# Searching among crystals of four elements for a wanted band gap

Among 11 crystals of four elements, I searched for the one whose band gap is 0.994 eV, with a tolerance of 0.200 eV. I calculated the band gap for each candidate in turn using HSE06 in VASP. For the geometry of each crystal I used structures relaxed earlier with PBEsol.

I started from the known mean atomic mass of the candidates, listed below.

| candidate | structure | mean atomic mass (u) |
|---|---|---|
| ScAl2In3N6 | P31m | 44 |
| NaLaHf2O6 | Amm2 | 61 |
| ZrHfTi2O8 | P2 | 41 |
| Na2MoSiO6 | R-3 | 27 |
| Ag2HgSiO4 | Pc | 64 |
| Ba2CaPbO | P4/mmm | 108 |
| AgBiPCl | Pmn2_1 | 96 |
| La2MnCdO6 | R-3 | 54 |
| YSc4In3N8 | Pm | 45 |
| Y2HfSiO7 | Cm | 45 |
| ZnBe3Se2S2 | P3m1 | 39 |

My choice was guided by a trend in earlier results for crystals of four elements: those with a higher mean atomic mass mostly have a smaller band gap.

The search started with ZrHfTi2O8, whose band gap turned out to be 4.425 eV. Because the result was too high, I looked for a higher mean atomic mass and chose AgBiPCl at 96 u. I got 0.867 eV. This crystal is the one I was looking for, so the search ended there.